This search aimed to find, among 10 crystals that contain iron, one whose net spin moment per atom came within 0.040 μB of 1.942 μB. Each candidate was calculated in turn with PBEsol using CP2K. Prior to these calculations, r2SCAN had been used to relax the crystal structures.

The table below lists the density of states near the Fermi level of the candidates, as obtained in earlier calculations.

```
candidate	DOS within 0.2 eV of the Fermi level (states/eV per atom)
MnFe3Co2 (P-3m1)	0.729
Fe3Co2Pt (P-3m1)	1.103
NaFeO2 (R-3m)	0.264
Fe3As (P6_3/mmc)	0.588
FeNi (CsCl type)	1.554
FeCo (CsCl type)	0.676
FeB (Cmcm)	0.633
Fe7Ru (Fm-3m)	1.416
Fe3As (Cu3Au type)	0.680
Fe7Co (Fm-3m)	1.131
```

The choice was guided by earlier results for crystals that contain iron, in which a higher density of states near the Fermi level mostly went with a larger net spin moment per atom.

First, NaFeO2 was calculated, with a result of 1.225 μB. The result was too low. A candidate with a higher density of states near the Fermi level was therefore chosen, MnFe3Co2 at 0.729 states/eV per atom, and it gave 2.350 μB. From the last two results, a straight line suggested a density of states near the Fermi level of about 0.560 states/eV per atom. Among those left, Fe3As (P6_3/mmc) was nearest at 0.588 states/eV per atom, and its result was 1.915 μB. This was the crystal that had been sought, and the search ended there.